### Screening of films with (100) faces for a target value of ionisation energy

A crystal with an ionisation energy of 8.3 eV, within a tolerance of 0.1 eV, is sought among 13 films with (100) faces. Calculations are performed one crystal at a time, with r2SCAN in GPAW. The table below lists the band gap of the candidates, as determined in earlier calculations.

| candidate | crystal structure | film | band gap (eV) |
|---|---|---|---|
| Al4GaSb5(100) | Imm2 | 8.7 Å | 1.02 |
| ZnSn2O3(100) | C2/m | 4.4 Å | 0.95 |
| HfNbO4(100) | P-42_1m | 9.6 Å | 0.56 |
| GaIn3Te2Se2(100) | C2 | 4.1 Å | 1.67 |
| Pb4Te3S(100) | C2/m | 21.8 Å | 1.02 |
| SiGeO4(100) | Cmmm | 15.2 Å | 3.59 |
| Al2InP3(100) | Imm2 | 4.0 Å | 2.53 |
| Cd3TeSeS(100) | Imm2 | 8.7 Å | 1.55 |
| Al2GaSb2As(100) | Imm2 | 4.3 Å | 1.83 |
| Cd3Se2S(100) | Imm2 | 4.3 Å | 2.32 |
| SiO2(100) | P4_12_12 | 10.1 Å | 3.14 |
| Mg4HgTe5(100) | I-4 | 15.3 Å | 1.02 |
| Ge(100) | P4_32_12 | 14.8 Å, H-capped | 1.24 |

For films with (100) faces, earlier results indicate that the ionisation energy is mostly higher where the band gap is larger. The candidates are chosen on this basis. A first calculation for Cd3TeSeS(100) gave an ionisation energy of 5.7 eV. To bring the value up, the next pick had a larger band gap. It was SiGeO4(100), whose band gap was 3.59 eV, and the result was 8.3 eV. The value falls within the tolerance, so the search was stopped at this crystal.